**Determination of the pressure that gave SrZr2PbO6 (P4/mmm) the wanted density**

For SrZr2PbO6 (P4/mmm), the pressure was sought at which the density equalled 6.877 g/cm³ to within 0.020 g/cm³. All runs used PET-OMat-S in UPET 0.3.1. The calculations could be set up at 0, 3, 6, 9 and 12 GPa and at no other settings.

The first run, at 0 GPa, gave 6.516 g/cm³. It was known that pressure raises the density. As the current value was too low, the search moved to 6 GPa, which gave 6.756 g/cm³. By linear estimate from the two latest runs, the target lay near 9.0 GPa. The next run used 9 GPa and gave 6.866 g/cm³. This satisfied the target value, 6.877 g/cm³, within the tolerance. The search was stopped after three runs.

A complete log of the runs, in order of execution, follows.

| pressure (GPa) | density (g/cm³) |
|---|---|
| 0 | 6.516 |
| 6 | 6.756 |
| 9 | 6.866 |